### Picking a crystal with a given bulk modulus from crystals of four elements

Goal: among 15 crystals of four elements, find one whose bulk modulus is 131.38 GPa, allowing 6.00 GPa either way. We run MACE-MPA-0+D3(BJ) in MACE for one candidate at a time. Earlier calculations give the formation energy for each candidate:

```
candidate	structure	formation energy (eV/atom)
LaAl2GaO6	R3	-2.966
GaIn4SbAs4	Imm2	-0.169
LaScAl2O6	P4/mmm	-3.338
Be2SiGeP4	I-4	-0.329
Y2AlInN4	R3m	-1.100
Li6AsPO8	Pm	-2.371
WMo3TeS7	P3m1	-0.862
Ca2TiSnO6	Fm-3m	-2.835
LuScTa2O8	P2	-3.463
LaNb2AlO8	C2	-2.969
KNaLi2Te2	Pccm	-1.066
Al4InSb4P	I-4	-0.141
SrHgPBr	Pmm2	-0.958
ZnBeHgTe3	Cm	-0.232
ScInCu2O4	P312	-1.867
```

In earlier results for crystals of four elements, the crystals with a lower bulk modulus were mostly the ones with a higher formation energy, so we use the formation energy to guide the search.

Starting with Al4InSb4P, we get 59.33 GPa. That is too low, so we pick a crystal with a lower formation energy next: ScInCu2O4, whose formation energy is -1.867 eV/atom. It gives 130.17 GPa. So this crystal matches within the tolerance, and the search stops here.